The minimum direct gap of crystals of four elements: a search for a given value

Which of 11 crystals of four elements has a minimum direct gap of 2.409 eV, within 0.100 eV, is examined here with WC in GPAW, the minimum direct gap being calculated for one candidate at a time. The geometries used here had been obtained beforehand by relaxation with PBE.

The table below lists the known mean atomic mass of each candidate.

<table>
<tr><th>candidate</th><th>structure</th><th>mean atomic mass (u)</th></tr>
<tr><td>Y2ScAlN4</td><td>Pmm2</td><td>38.2</td></tr>
<tr><td>RbKGeF6</td><td>P3m1</td><td>34.6</td></tr>
<tr><td>NaLiTa2O6</td><td>Amm2</td><td>48.8</td></tr>
<tr><td>Al2Ga2SbAs3</td><td>Cm</td><td>67.5</td></tr>
<tr><td>BaSrTi2O6</td><td>Fm-3m</td><td>41.7</td></tr>
<tr><td>ZnCd2SeS2</td><td>P3m1</td><td>72.2</td></tr>
<tr><td>Li16Sb2N8O</td><td>R-3</td><td>17.9</td></tr>
<tr><td>LuAl2GaO6</td><td>R3</td><td>39.5</td></tr>
<tr><td>AlGaBSb3</td><td>C222_1</td><td>78.8</td></tr>
<tr><td>ZnCdPb6Se8</td><td>P2/m</td><td>128.3</td></tr>
<tr><td>Cu2SiP2Cl2</td><td>Fmm2</td><td>41.1</td></tr>
</table>

For crystals of four elements, it is known from earlier results that the minimum direct gap is mostly smaller where the mean atomic mass is higher. This relation served as a guide in the search.

The first crystal examined is Cu2SiP2Cl2, and its minimum direct gap is 0.887 eV.

The result lies below the target. Accordingly, Li16Sb2N8O, whose mean atomic mass of 17.9 u is lower, is calculated next and gives 2.342 eV.

This crystal is therefore the one that was sought, and the search was concluded after two runs.